The question here is at which share of Zn replaced by Cd the lattice parameter a of MgZn2O3 (Cm) reaches 17.82 Å, within 0.07 Å. We'll answer it with PBE+D3 calculations in SIESTA. We can only run it at 0, 25, 50, 75 and 100 %, so those are the settings to pick from.

The first run, at 25 %, gives 17.48 Å.

That's too low, and from one run we can't tell which way to go, so we try 75 %. It gives 18.09 Å.

From a straight line through the last two runs, the target should be around 53 %. We run at 50 %, the nearest available setting, and get 17.78 Å.

That's within the tolerance of the target, so we can stop here.

Here is the whole sequence of runs, first to last.

| share replaced (%) | a (Å) |
|---|---|
| 25 | 17.48 |
| 75 | 18.09 |
| 50 | 17.78 |